# Screening crystals that contain sodium for a wanted band gap

This search covers 10 crystals that contain sodium and looks for a band gap of 0.5 eV within 0.1 eV, using SCAN as implemented in GPAW for one candidate after another. Keep in mind that the geometries were taken from a PBE relaxation done beforehand.

Below is the mean atomic mass of each candidate, known before the search starts.

```
candidate    structure  mean atomic mass (u)
Na4Tl3Ag         P-4m2                101.62
NaNbO2        P6_3/mmc                 36.97
NaZr2CoCl11       C2/m                 43.62
CsNa2S3           Amm2                 45.84
Na2ZrWS4         P-6m2                 56.16
NaNbS2        P6_3/mmc                 45.00
Ba6NaSc          P-6m2                111.49
NaLiSe2           P3m1                 46.97
Na2LiS3           Amm2                 24.85
NaCu4O4          P-3m1                 37.91
```

Among crystals that contain sodium, a higher mean atomic mass mostly goes with a smaller band gap, according to earlier results. This tells us where to look first.

First up is NaZr2CoCl11, with a result of 2.1 eV.

The result is above the target. We move to a higher mean atomic mass and pick Na4Tl3Ag (101.62 u), which gives 0.0 eV.

That is too low, so next we take a crystal with a lower mean atomic mass: Na2ZrWS4, whose mean atomic mass is 56.16 u. It gives 0.0 eV.

Since we fell short, we look for a lower mean atomic mass. NaNbS2, at 45.00 u, gives 0.8 eV.

A straight line through the last two results puts the target at a mean atomic mass of about 49.19 u. Of the candidates left, NaLiSe2 comes nearest (46.97 u), and it gives 0.7 eV.

End of search, five runs in total. To reach 0.5 eV, the crystal would need a mean atomic mass between 46.97 u and 56.16 u, as both the results and the search rule indicate. None of the remaining untried candidates lies there. The closest value we obtained was 0.7 eV, for NaLiSe2.